The question was at which biaxial strain in the (010) plane the in-plane stress of Ni3Cu5 (P2/m) comes to −1.663 GPa, within 0.400 GPa. I answered it by calculations with PBE in VASP. As it stands, we can compute results at -1.5, -0.75, +0.75 and +1.5 % and at no other settings.

At +0.75 %, the first calculation gave 1.944 GPa. With the result too high, I relied on the fact that more stretching needs more tensile stress. That points towards −1.5 %, which gave −3.915 GPa.

The last two runs, joined by a straight line, suggest about −0.64 %. At −0.75 %, the nearest setting available, the result was −1.930 GPa. With this result the target is met within the tolerance, after three runs.

I have collected all of these runs in the following table, in chronological order.

```
strain (%),in-plane stress (GPa)
0.75,1.944
-1.5,-3.915
-0.75,-1.930
```